### Tuning the volume per atom of TiO2 (P4_2/mnm) by biaxial strain in the (100) plane

This search concerned the biaxial strain in the (100) plane needed for TiO2 (P4_2/mnm) to reach a volume per atom of 10.59 Å³, within 0.02 Å³. The volume per atom was calculated with PBE, using CP2K. Only the settings -2.4, -1.2, 0, +1.2 and +2.4 % were available for the runs.

At 0 %, the first run gave 10.70 Å³. The result up to this point had been too high. As stretching a crystal usually gives it more volume, -2.4 % lay on the side that should correct this, and it gave 10.49 Å³. A linear estimate from the last two runs put the target at about -1.3 %, so the next run was made at the nearest available setting, -1.2 %. It gave 10.60 Å³. This was within the tolerance, and the search ended there.

The table below collects every run from this section, in the order in which they were performed.

```
strain (%)  volume per atom (Å³)
0                          10.70
-2.4                       10.49
-1.2                       10.60
```